## Tuning the volume per atom of SrCaRu2O6 (I-42m) through the biaxial strain in the (110) plane

The question is at which biaxial strain in the (110) plane the volume per atom of SrCaRu2O6 (I-42m) reaches 11.313 Å³, to within 0.030 Å³. Calculations with the unnamed code at the PBEsol level are used to answer it. Calculations are, however, available only at -2, -1, 0, +1 and +2 %, so the answer must be drawn from these settings alone.

At 0 %, the calculation yields 11.549 Å³. Because stretching a crystal usually gives it more volume, a value that is too high indicates which side of the range to explore. The next run, at -2 %, yields 11.323 Å³. As this is within the tolerance of the target, the search is complete, having required two runs in all.